# Search among crystals of three elements for a target maximum zone-centre phonon frequency without LO shift

Calculations with PW91 in VASP are made for one candidate after another, to find which of 14 crystals of three elements has a maximum zone-centre phonon frequency without LO shift of 141 cm⁻¹ within 10 cm⁻¹. The following table lists the mean atomic mass of each candidate, which is already known.

```
candidate     structure  mean atomic mass (u)
Na3LiI4           P-43m                 72.94
KCuO       half-Heusler                 39.55
ZnCdSe2           P-4m2                 83.93
ZnCdTe2           P-4m2                108.25
Ti2CuRu          P4/mmm                 65.09
SiSn2Pb           P-4m2                118.18
AlCu2Ru         Heusler                 63.79
Si2GeSn            P3m1                 61.88
Si7Ge8Sn          P-4m2                 56.02
SnPb2Se3          P-3m1                128.34
SnSiO4             Cmmm                 35.13
LiInTe2            P3m1                 94.24
HgCdSe2           P-4m2                117.74
HgCdTe2           P-4m2                142.05
```

For crystals of three elements, previous results indicate that the maximum zone-centre phonon frequency without LO shift is mostly lower where the mean atomic mass is higher. Candidates are chosen accordingly. First, LiInTe2 is calculated, giving 335 cm⁻¹. This is too high, so a crystal with a higher mean atomic mass is taken next: SnPb2Se3, whose mean atomic mass is 128.34 u. It gives 149 cm⁻¹. This lies within the tolerance of the target, and the crystal is the one looked for. The search ends after two runs.